## Finding a crystal with a given mean nearest-neighbour distance among crystals of space group R3m

In this example we search 8 crystals of space group R3m for a mean nearest-neighbour distance of 1.310 Å, allowing 0.030 Å, and we calculate the mean nearest-neighbour distance of one candidate at a time with PBEsol in Quantum ESPRESSO. The table below lists the mean atomic mass of every candidate, which is known in advance.

| candidate | mean atomic mass (u) |
|---|---|
| TaNb3VN5 | 58 |
| InBAsN | 54 |
| HfNb2CrC4 | 58 |
| Al2Co2Cu | 47 |
| AlBiO3 | 57 |
| NaSiNO | 20 |
| LiHO | 8 |
| VTl3SeS3 | 105 |

Among crystals of space group R3m, a higher mean atomic mass has mostly gone together with a larger mean nearest-neighbour distance in earlier results. We use this trend to decide which candidate to try next.

The search opens with TaNb3VN5, whose calculated mean nearest-neighbour distance is 2.144 Å. Since the result is too high, LiHO comes next. Its mean atomic mass of 8 u is lower. The calculation gives 1.308 Å. That falls within the tolerance, so the search ends here with this crystal after two runs.